Tuning the density of Ti2PBr (P-6m2) through the biaxial strain in the (0001) plane

This page records a search for the biaxial strain in the (0001) plane that gives Ti2PBr (P-6m2) a density of 4.85 g/cm³, within 0.01 g/cm³. All runs were made with PBE in CP2K 2026.2. No settings other than -1, 0, +1 and +2 % are accessible for the runs.

First, 0 % is tried. This gives 4.99 g/cm³. Because stretching a crystal usually lowers its density, a value that is too high indicates on which side the next setting should lie. The setting +2 % was taken and yielded 4.85 g/cm³. Since the tolerance is satisfied, the search stops at this point, after two runs.